### Finding a crystal with a given formation energy among crystals of four elements

We have 14 crystals of four elements. We want one with a formation energy of -0.883 eV/atom, give or take 0.080 eV/atom. Each candidate is calculated separately with MACE-MPA-0+D3(BJ) in MACE 0.3.16. From earlier calculations, we already know the mean nearest-neighbour distance of each candidate. Here they are.

```
candidate    structure  mean nearest-neighbour distance (Å)
Na2Sb2TeSe3         Pm                                 2.91
Y2Al2InN5          R3m                                 2.23
BiSb3Te3Se3         Cm                                 2.95
MgSc2SnO6        P-6m2                                 2.01
Mg6TeSeO12         R-3                                 1.92
MgZnCd2O4         P3m1                                 2.05
BeCd2HgS4         Pmm2                                 2.31
In6SbAs4P           Cm                                 2.62
Na2InAgO2         I4mm                                 2.13
CsLaAu4O8          I-4                                 2.12
Ga4TeSe2S           Cm                                 2.45
CdPbSeS            R3m                                 2.83
Zn3AlInO6          R3m                                 1.99
MgZnPbS3          Imm2                                 2.55
```

Here is a rule of thumb for crystals of four elements. When the mean nearest-neighbour distance is larger, the formation energy is mostly higher, too. Earlier results support this, and we use it to choose.

1. Take CdPbSeS first. It gives -0.589 eV/atom.
2. The value is above the target. Next comes a crystal with a smaller mean nearest-neighbour distance: In6SbAs4P, at 2.62 Å. Its result is -0.161 eV/atom.
3. The result for In6SbAs4P moved away from the target. That goes against the rule of thumb. So the mean nearest-neighbour distance is not all that matters. With the result above the target, BeCd2HgS4 is selected next for its smaller mean nearest-neighbour distance of 2.31 Å. This yields -0.625 eV/atom.
4. The last two results define a straight line. That line reaches the target near a mean nearest-neighbour distance of 2.14 Å. So we take Na2InAgO2, at 2.13 Å, and get -0.941 eV/atom.

That is close enough to the target. This crystal is the one, and it took four runs to find.